For 13 crystals of space group C2/m I look for a formation energy of -0.487 eV/atom, allowing 0.100 eV/atom. The formation energy is calculated in SevenNet 0.13.0 with SevenNet-l3i5+D3(BJ), one candidate after another.

Earlier calculations give the following values of mean nearest-neighbour distance for the candidates.

```
candidate  mean nearest-neighbour distance (Å)
HfTi3O8                                   1.97
CaMgH4O4                                  1.22
LiBiCl4                                   2.63
Sb2Se5                                    2.67
CuBiCl4                                   2.63
Y6TaNbO14                                 2.10
ScAlO3                                    1.83
Sn3Se2S4                                  2.61
LaMg2TaO6                                 2.01
MgZnH4O4                                  1.20
SiGe3O8                                   1.83
MgCdH4O4                                  1.22
SnSeS                                     2.63
```

I choose candidates with the help of earlier results for crystals of space group C2/m: in these, the mean nearest-neighbour distance and the formation energy mostly rise together, so a larger mean nearest-neighbour distance points to a higher formation energy.

I start with ScAlO3 and obtain -3.329 eV/atom. Since the result lies below the target, I choose a candidate with a larger mean nearest-neighbour distance. It is Sb2Se5 (2.67 Å), and the result is -0.064 eV/atom. From the last two results, a straight line points to a mean nearest-neighbour distance of about 2.56 Å. I take Sn3Se2S4, whose mean nearest-neighbour distance of 2.61 Å is the closest remaining, and get -0.479 eV/atom. This is the crystal I was looking for.